# Selecting from crystals that contain molybdenum by density of states near the Fermi level

This search aims to identify, among 15 crystals that contain molybdenum, one whose density of states near the Fermi level equals 0.35 states/eV per atom within 0.05 states/eV per atom. The density of states near the Fermi level of each candidate is computed individually with PBEsol in VASP 6.6.1. For each candidate, the mean nearest-neighbour distance has already been calculated. The values are as follows.

```
candidate           mean nearest-neighbour distance (Å)
TiCo3Rh3Mo (P-4m2)                                2.582
AlMo4SiN2 (P-6m2)                                 2.273
TaRhWMo (F-43m)                                   2.723
Ta2Nb2Mo2C3 (C2/m)                                2.138
WMo3N4 (C2/m)                                     2.158
Co4WMo (F-43m)                                    2.440
AlWMo (I4mm)                                      2.673
HfTi2MoC4 (C2/m)                                  2.162
Co3MoSi3Ge (R3)                                   2.325
Hf3MoN4 (Cmmm)                                    2.203
MoB3 (R-3m)                                       1.867
WMo3C4 (Imm2)                                     2.182
HfTi2MoSi4 (Pmm2)                                 2.566
NiMo (CsCl type)                                  2.561
Ba2NiMoS6 (Fm-3m)                                 2.520
```

The choice of the next candidate is guided by earlier results for crystals that contain molybdenum, in which a larger mean nearest-neighbour distance is mostly accompanied by a higher density of states near the Fermi level. The first candidate is AlWMo, with a calculated density of states near the Fermi level of 0.77 states/eV per atom. To bring the result down, a candidate with a smaller mean nearest-neighbour distance is needed. The next calculation is for Co4WMo, with a mean nearest-neighbour distance of 2.440 Å, and gives 1.68 states/eV per atom. Against the expected tendency, Co4WMo takes the result further from the target. The mean nearest-neighbour distance evidently does not determine the outcome alone, and the search goes on. Since the value exceeds the target, the next candidate should have a smaller mean nearest-neighbour distance. The calculation for MoB3, whose mean nearest-neighbour distance is 1.867 Å, gives 0.12 states/eV per atom. The result lies below the target. Moving to a larger mean nearest-neighbour distance, the next candidate is Ta2Nb2Mo2C3 (2.138 Å), which gives 0.37 states/eV per atom. This crystal is therefore the one sought, and the search ends here.